This section determines the pressure at which the lattice parameter c of ReMoTe4 (P-6m2) equals 13.4313 Å to within 0.0300 Å, using rev-vdW-DF2 calculations in Quantum ESPRESSO. Only the settings 0, 2, 4, 6 and 8 GPa are accessible to the calculations.

The first run, at 8 GPa, gives 13.1276 Å. The current value is too low. It is known that pressure usually shortens the lattice parameters. The search therefore moves to 6 GPa, which yields 13.2078 Å. The straight line through the two most recent results meets the target at roughly 0.4 GPa. At 0 GPa, the nearest setting that can be used, the calculation gives 13.7368 Å. From a linear estimate based on the last two runs, the target lies at about 3.5 GPa. The next run is therefore made at 4 GPa, the nearest available setting, and gives 13.3055 Å. Linear estimation from the last two results places the target near 2.8 GPa. The closest setting available is 2 GPa, where the value is 13.4436 Å. The target, 13.4313 Å, is thus reached within the tolerance after five runs.